**Which of the crystals that contain sulfur has the wanted minimum direct gap**

Target: minimum direct gap equal to 1.855 eV within 0.080 eV, among 13 crystals that contain sulfur. Method r2SCAN+rVV10, code VASP, one candidate per run. Earlier calculations give the following mean nearest-neighbour distances for the candidates:

```
candidate     structure  mean nearest-neighbour distance (Å)
BiSBr              Pnma                                2.754
AlSiS              R-3m                                2.325
Ga2CS               R3m                                2.062
HfTiSe2S2            Cm                                2.497
GeSb4Te6S         P-3m1                                2.967
Ge3SO6             Cmcm                                1.749
In2SeS               Cm                                2.566
Hf5Se7S3           P3m1                                2.615
Zr2Se3S              Cm                                2.628
WMo3S8            P-6m2                                2.404
InSbTe2S            R3m                                2.894
HgPbS2            P-4m2                                2.642
Ge2Sn2Te2SeS         Pm                                2.653
```

Earlier results for crystals that contain sulfur show that those with a larger mean nearest-neighbour distance mostly have a smaller minimum direct gap. That guides the choice here. The calculated minimum direct gap of InSbTe2S, the first candidate, is 0.575 eV. Below target, so the next candidate has a smaller mean nearest-neighbour distance: WMo3S8 at 2.404 Å. It gives 1.617 eV. Linear estimate from the last two points: mean nearest-neighbour distance about 2.292 Å. Nearest candidate left: AlSiS at 2.325 Å. Result: 1.879 eV. This crystal meets the target within the tolerance. Total: three runs.